Which of these 13 crystals that contain aluminium has a maximum zone-centre phonon frequency without LO shift of 615.70 cm⁻¹, within 20.00 cm⁻¹? Each candidate is calculated in turn, with MACE-MPA-0 in MACE.

Below is the volume per atom for each candidate, taken from earlier calculations.

\begin{tabular}{lr}
\hline
candidate & volume per atom (Å³) \\
\hline
VAlCo2O6 (R3) & 9.703 \\
Hf3Cr2Al3 (P6\_3/mcm) & 16.907 \\
AlGa5BiAs5 (P3m1) & 25.039 \\
YAlAu (half-Heusler) & 24.499 \\
TaAl2Ni (I-4m2) & 14.755 \\
AlOs2Mo (Heusler) & 14.211 \\
Al2CoCu2 (Imm2) & 12.669 \\
Al2InCuO4 (P-6m2) & 11.435 \\
Al3NiIrRu (P3m1) & 13.185 \\
LaEuAl6Ru4 (P6/mmm) & 17.971 \\
Al2CuRu (P4mm) & 13.419 \\
Li2ZrAlBO6 (R3m) & 12.717 \\
NbAl3 (I4/mmm) & 15.473 \\
\hline
\end{tabular}

Among crystals that contain aluminium, earlier results link the two properties. When the volume per atom is larger, the maximum zone-centre phonon frequency without LO shift is mostly lower. The choice follows this.

The search begins with Hf3Cr2Al3, whose maximum zone-centre phonon frequency without LO shift is 284.12 cm⁻¹. The value falls short. The choice moves to a smaller volume per atom: VAlCo2O6, at 9.703 Å³. It gives 624.13 cm⁻¹. This is the crystal that was sought.